Our aim was to find a candidate among 12 crystals of space group P6_3/mmc with a maximum zone-centre phonon frequency without LO shift within 5 cm⁻¹ of 210 cm⁻¹. The calculations were done one crystal at a time in LAMMPS 22 Jul 2025 with EAM. We start from the mean nearest-neighbour distances of the candidates, which were calculated before:

| candidate | mean nearest-neighbour distance (Å) |
|---|---|
| Ni | 2.48 |
| MgAlAu2 | 2.78 |
| Fe2Pd | 2.47 |
| CoCu3 | 2.53 |
| Ni2Mo | 2.49 |
| Ag3Pt | 2.81 |
| Cu | 2.55 |
| Au | 2.88 |
| Pd | 2.74 |
| TiAg3 | 2.89 |
| Ni2Pd | 2.46 |
| Re | 2.75 |

Previous results for crystals of space group P6_3/mmc suggest that the mean nearest-neighbour distance and the maximum zone-centre phonon frequency without LO shift tend to move in opposite directions: a larger mean nearest-neighbour distance mostly means a lower maximum zone-centre phonon frequency without LO shift. We let this guide our choice.

The first candidate is Ni2Pd, and its maximum zone-centre phonon frequency without LO shift comes out as 252 cm⁻¹. This is higher than we want, so we went to Cu, whose mean nearest-neighbour distance of 2.55 Å is larger. We get 269 cm⁻¹. This goes against the rule of thumb: Cu takes us further from the target. Clearly the mean nearest-neighbour distance does not decide everything, so we continued. Since the result is above the target, I picked Pd, whose mean nearest-neighbour distance is larger, at 2.74 Å. It came out at 210 cm⁻¹. This matches 210 cm⁻¹ within the tolerance, so the search is over.